Using PBE in GPAW 26.7.0, we work through 10 crystals that contain cobalt, one at a time, in search of a density of states near the Fermi level of 0.911 states/eV per atom within 0.030 states/eV per atom. The mean atomic mass of each candidate is already known and appears in the following table.

| candidate | structure | mean atomic mass (u) |
|---|---|---|
| Ti2Co5NiW2 | P4/mmm | 81.68 |
| TaCo4W | F-43m | 100.09 |
| Al3FeCo4 | Im-3m | 46.57 |
| MnTl2CoI6 | P-3m1 | 128.40 |
| Co4GeBi | P-6m2 | 86.22 |
| Al3CoAg2 | P3m1 | 59.27 |
| CoCu | NiAs type | 61.24 |
| CoNiO2 | R-3m | 37.41 |
| Co2Cu | P2/m | 60.47 |
| CoNiSiGe | P4mm | 54.59 |

Earlier results for crystals that contain cobalt show that those with a higher mean atomic mass mostly have a higher density of states near the Fermi level. This guides the choice of candidates. The search starts at CoNiSiGe, whose density of states near the Fermi level is 0.577 states/eV per atom. Since the result is too low, the next candidate has a higher mean atomic mass. We choose Ti2Co5NiW2 (81.68 u) and obtain 0.926 states/eV per atom. With this value within the tolerance, the search has found its crystal after two runs.